**Search over number of layers for a prescribed electron affinity of SnO (P4/nmm)**

Objective: find the number of layers at which the electron affinity of SnO (P4/nmm) reaches 4.18 eV within 0.05 eV. Each run is an LDA calculation in SIESTA. Runs are available only at the following settings: 1, 2, 3 and 4 layers.

First run: setting 1 layer, result 2.48 eV. The initial run, at the outermost available setting, gave a value that is too low. One side of the range is left. 2 layers is tried next and yields 3.71 eV.

The target has not yet been reached in the direction of the last step, so the setting is moved further, to 3 layers. Result: 4.02 eV. The last step went in the right direction but not far enough. The next run is at 4 layers, further on, and gives 4.15 eV. The tolerance is met. No further runs are made.